### Density as a selection criterion for crystals that contain tantalum

The aim is to identify which of 13 crystals that contain tantalum has a density of 8.28 g/cm³, within 0.20 g/cm³. The density is calculated for one candidate at a time, using SevenNet-0 in SevenNet. Each candidate is listed below together with its mean atomic mass, which is already known.

\begin{tabular}{lrr}
\hline
candidate & structure & mean atomic mass (u) \\
\hline
TaNbH2O6 & R3 & 37.19 \\
ScTaSn2O6 & Pmm2 & 55.93 \\
Ti3TaCN3 & P-6m2 & 47.32 \\
LaTaO4 & P-4m2 & 63.98 \\
BaSrTa2O6 & Fm-3m & 68.28 \\
Cs2LuTa2O8 & P4/mmm & 71.59 \\
TiTaPN & I-4m2 & 68.45 \\
TaIrO4 & Pmn2\_1 & 72.86 \\
Ta3Nb2C5 & C2/m & 78.87 \\
TaNb3V2C6 & C2/m & 52.80 \\
CaTa4Sn3O14 & R-3m & 61.09 \\
Ta2VC3 & Immm & 74.81 \\
ZrHf2Ta3Sb2 & Pm & 154.32 \\
\hline
\end{tabular}

Previous calculations on crystals that contain tantalum show a tendency for the density to be higher when the mean atomic mass is higher. This tendency informs the choice of the next candidate. The first calculation is carried out for Ta3Nb2C5 and yields a density of 11.56 g/cm³. Being above the target, this result points to a crystal with a lower mean atomic mass. TaNbH2O6, whose mean atomic mass is 37.19 u, gives 6.73 g/cm³. On a linear estimate from the last two results, the target corresponds to a mean atomic mass of about 50.57 u. The candidate nearest to this is TaNb3V2C6, at 52.80 u, and the calculation gives 8.24 g/cm³. This crystal is therefore the one sought, and the search ends after three runs.